Biaxial strain in the (001) plane needed for a given mean nearest-neighbour distance in MgCd2HgSe4 (I-42m)

The mean nearest-neighbour distance of MgCd2HgSe4 (I-42m) is to be brought to 2.5854 Å, within 0.0010 Å, by varying the biaxial strain in the (001) plane. Each run is a PBEsol calculation in GPAW. Only the settings -2.4, -1.2, 0, +1.2 and +2.4 % are available for runs.

A first run at 0 % yields 2.5971 Å. So far the value is too high, and stretching a crystal usually moves its atoms apart. Hence the next run uses -2.4 %. Result: 2.5853 Å. The target 2.5854 Å is met within the tolerance, and the search ends. By interpolation, the setting for exactly 2.5854 Å is about -2.38 %.